The question: which of 8 crystals of space group Pc has a minimum direct gap of 1.8 eV, within 0.1 eV? The minimum direct gap is calculated with PBE in GPAW 26.7.0, one candidate at a time. The crystal structures were relaxed beforehand with PBEsol. Each candidate's mean atomic mass is known in advance, as follows:

```
candidate,mean atomic mass (u)
CaZrHg2S4,82.6
Na2BeSiO4,18.4
PdPtI4,134.8
Mg2GeSnN4,37.0
CaZrAu2S4,81.7
HfTiO4,48.4
ZrHfSe4,97.6
Na2CaZrS4,38.2
```

The trend holds within crystals of space group Pc. Earlier results link a higher mean atomic mass to a smaller minimum direct gap in most cases. So the mean atomic mass guides the choice. We start with Na2BeSiO4. The result is 4.8 eV. The result is too high. ZrHfSe4 has a higher mean atomic mass, namely 97.6 u. It comes out at 0.7 eV. The linear estimate from the last two results is a mean atomic mass of about 76.4 u. Among the remaining candidates, CaZrAu2S4 is nearest, with 81.7 u. The result is 1.3 eV. The result is too low. Na2CaZrS4 has a lower mean atomic mass, namely 38.2 u. It comes out at 1.8 eV. The target was 1.8 eV. This crystal meets it, so the search stops here.